Finding the share of Hf replaced by Zr that gives HfO2 (P4_2/nmc) a chosen lattice parameter a

Calculations with M06-SX in VASP seek the share of Hf replaced by Zr at which the lattice parameter a of HfO2 (P4_2/nmc) equals 3.5733 Å, within 0.0020 Å. Calculations are available only at 0, 25, 50, 75 and 100 %.

The first run, at 75 %, gives 3.5939 Å. The result is too high. A second run at 50 % shows the direction. It gives 3.5834 Å. The last two runs define a straight line. It meets the target at about 26 %. The next run is at 25 %, the nearest setting. The result is 3.5720 Å. The value is within the tolerance of the target, so the search stopped.